Which of 12 crystals that contain ruthenium has a density of 7.93 g/cm³, within 0.20 g/cm³? We calculate the density for one candidate at a time, with PBE in the unnamed code. One property is known from the start: the mean atomic mass. The table lists it for every candidate.

```
candidate	structure	mean atomic mass (u)
Ba3LaRu2O9	P6_3/mmc	59.8
Ag2Ir3Ru5	Cmmm	129.8
Ru6MoSi6	P6/mmm	67.0
Ni3Ag2Ru5	Cmmm	89.7
MnCoRu2	Imm2	79.0
Co2RuSi6	Immm	43.0
Ti2TaNbRu4	Pmmm	96.7
V2RuWO10	Pmn2_1	39.1
Ti2NbRu4W	Pmmm	97.1
Co2PdRuSi8	Pmm2	45.8
Ru2O3	C2/c	50.0
Ba2RuSnO6	Fm-3m	59.0
```

Among crystals that contain ruthenium, a higher mean atomic mass mostly goes with a higher density, according to earlier results. The search uses this to pick the next candidate.

The search begins with Ti2TaNbRu4. The calculation gives 10.52 g/cm³. Too high. MnCoRu2 has a lower mean atomic mass, namely 79.0 u, so it comes next. It gives 10.21 g/cm³. That is too high. So the next crystal should have a lower mean atomic mass. We pick Ba2RuSnO6, with 59.0 u. It gives 7.03 g/cm³. A linear estimate points to a mean atomic mass near 64.7 u. The nearest remaining candidate is Ru6MoSi6, with 67.0 u. Its result is 7.79 g/cm³. So the search has found its crystal. It took four runs.